At which thickness of a film with (110) faces does the band gap of CdS (zinc blende) reach 1.538 eV, within 0.010 eV? We answer this with calculations using PBE in GPAW 26.7.0. Runs are available at 6.3, 8.4, 10.5 and 12.6 Å and at no other settings.

To begin, we try 8.4 Å. The result is 1.643 eV.

We are above the target, so we need a second point to see the trend. At 10.5 Å we get 1.533 eV.

We are now close enough to the target of 1.538 eV, and the search is complete after two runs.